Find, with PBE+D3(BJ) in GPAW, the biaxial strain in the (0001) plane that gives WMoSeS3 (P3m1) a band gap of 0.76 eV within 0.01 eV. Runs can be made at -1.2, 0, +1.2 and +2.4 % only.

At +2.4 %: 0.59 eV.

Since the first run, at an end setting, already gave a value that is too low, only one side is left. Next: +1.2 %, giving 0.72 eV.

Still short of the target, so the next run goes further, to 0 %, and gives 0.74 eV.

A linear estimate puts the target at about -1.2 %, so -1.2 % is next and gives 0.76 eV.

The target of 0.76 eV is met within the tolerance, and the search stops here.